We ask which of 11 crystals of space group P-3m1 has a maximum zone-centre phonon frequency without LO shift of 353.5 cm⁻¹, within 30.0 cm⁻¹. The maximum zone-centre phonon frequency without LO shift is calculated with SevenNet-0+D3(BJ) in SevenNet, one candidate at a time. Earlier calculations give the mean nearest-neighbour distance of each candidate, as listed in the following table.

| candidate | mean nearest-neighbour distance (Å) |
|---|---|
| AlGaCu2O4 | 1.888 |
| Mg4ZnSnO6 | 2.137 |
| Rb2BaMgP2O8 | 1.860 |
| LaYAl2O6 | 1.952 |
| BaMgAg2P2O8 | 1.812 |
| Mg3Sb2 | 2.866 |
| ZrTiS4 | 2.491 |
| Ba3ZrPb2O9 | 2.303 |
| Zr2TiVS8 | 2.478 |
| GaInCu2O4 | 1.913 |
| AlInCu2O4 | 1.908 |

Among crystals of space group P-3m1, a larger mean nearest-neighbour distance has mostly gone together with a lower maximum zone-centre phonon frequency without LO shift in earlier results, and the search makes use of this.

A first calculation on AlInCu2O4 yields 758.3 cm⁻¹. Since the value is too high, we move to a crystal with a larger mean nearest-neighbour distance, namely Zr2TiVS8 at 2.478 Å. Its result is 349.7 cm⁻¹. That crystal meets the target within the tolerance, so the search concludes here, having taken two runs.